Adjustment of pressure to meet a lattice parameter a specification for LiRh2As (Heusler)

The task is to locate the pressure at which LiRh2As (Heusler) reaches a lattice parameter a of 5.7685 Å, with a tolerance of 0.0050 Å. Calculations were done with PBEsol in GPAW. Runs are available only at 0, 3, 6 and 12 GPa.

Starting at 0 GPa yields 5.8793 Å. So far the value is too high, and pressure usually shortens the lattice parameters. On that basis 6 GPa is next. Outcome: 5.8204 Å. The next setting comes from a straight line through the last two runs, which hits the target at roughly 11.3 GPa. Nearest available is 12 GPa, with 5.7695 Å. This lies within tolerance of the target of 5.7685 Å, and the search ends after three runs.